Here the question was which of 8 aluminium-doped crystals that contain tin reaches a maximum gap near the Fermi level of 0.24 eV, to within 0.05 eV. The candidates were done one after another with PBE in VASP.

We already have the distance to the site's neighbours of each candidate from previous calculations. They are:

| candidate | crystal structure | defect | mean distance to neighbours (Å) |
|---|---|---|---|
| Si5SnC6 | Cm | Al-doped, cell of 48 atoms | 2.017 |
| Si3Sn | R3m | Al-doped, cell of 28 atoms | 2.494 |
| CaSiSnO5 | C2/c | Al-doped, cell of 32 atoms | 1.932 |
| HfSiSn2O8 | C2/m | Al-doped, cell of 36 atoms | 1.966 |
| HfGeSn2N4 | Cm | Al-doped, cell of 32 atoms | 1.909 |
| SnS2 | Fd-3m | Al-doped, cell of 24 atoms | 2.463 |
| GeSn3O8 | Pmmm | Al-doped, cell of 24 atoms | 1.977 |
| Zn2SiSnO6 | R3 | Al-doped, cell of 40 atoms | 2.003 |

Earlier results for aluminium-doped crystals that contain tin show that those with a larger distance to the site's neighbours mostly have a smaller maximum gap near the Fermi level. That gives a sensible way to choose which candidate to try.

The search begins with Al-doped GeSn3O8. Its maximum gap near the Fermi level is 1.00 eV.

Too high, so the next choice is a crystal whose distance to the site's neighbours is larger. That is Al-doped Si5SnC6, at 2.017 Å, and it comes out at 1.38 eV.

The result for Al-doped Si5SnC6 moved away from the target, against the rule of thumb, so the distance to the site's neighbours is not all that counts. The search goes on. Because the value exceeds the target, Al-doped SnS2 is tried next, since its distance to the site's neighbours of 2.463 Å is larger. It returns 1.06 eV.

The result is above the target. I therefore moved to a crystal with a larger distance to the site's neighbours, namely Al-doped Si3Sn (2.494 Å), which gives 0.25 eV.

This is close enough to the target of 0.24 eV, so the search ends here, after four runs.